Si2C (P-3m1): finding the strain along [11-20] under uniaxial stress that gives a wanted volume per atom

We looked for the strain along [11-20] under uniaxial stress at which the volume per atom of Si2C (P-3m1) comes to 12.862 Å³, allowing a tolerance of 0.009 Å³. Each run used PBEsol in Quantum ESPRESSO 7.5. Calculations are available only at the following settings: -0.75, 0, +0.75 and +1.5 %.

The search begins at 0 %, which gives 12.729 Å³.
The value so far is too low. Since stretching a crystal usually gives it more volume, the next setting to try is +1.5 %, which gives 12.862 Å³.
That is close enough to the target of 12.862 Å³, and the search ends.